## Search among crystals that contain tin for a target volume per atom

I looked among 9 crystals that contain tin for a volume per atom of 14.35 Å³, within 0.80 Å³. The volume per atom was calculated for one candidate after another, with PET-OMat-S in UPET 0.3.1.

Below, each candidate is listed with its known mean atomic mass.

```
candidate            mean atomic mass (u)
Sr4Sn2BiSbP4 (I4mm)                  86.9
V2SiSnH2 (Pmm2)                      41.8
In2CuSn (P4/mmm)                    103.0
Co3Ag3Sn2 (Pmm2)                     92.2
Sn6SbAs3 (R-3m)                     105.9
Fe6CuSn4 (R-3m)                      79.4
ZnHgSnTe3 (Imm2)                    127.9
Sn4Te2SeS5 (Cm)                      80.8
MgCdSn2O4 (P3m1)                     54.8
```

For crystals that contain tin, earlier results indicate that a higher mean atomic mass mostly goes with a larger volume per atom, and I chose the candidates with this in mind. I started with Sn4Te2SeS5, which gives 27.41 Å³. The result lies above the target, so the next candidate was V2SiSnH2, with a lower mean atomic mass of 41.8 u. Its result is 11.37 Å³. The linear estimate from the last two results is a mean atomic mass of about 49.0 u. Among the remaining crystals, MgCdSn2O4 with 54.8 u is nearest, and its result is 18.41 Å³. After three runs, the search ends without a match. From the results so far and the rule that guided the search, I expected the wanted crystal to have a mean atomic mass between 41.8 u and 54.8 u, but none of the untried candidates falls in that range. The closest result was that of V2SiSnH2, at 11.37 Å³.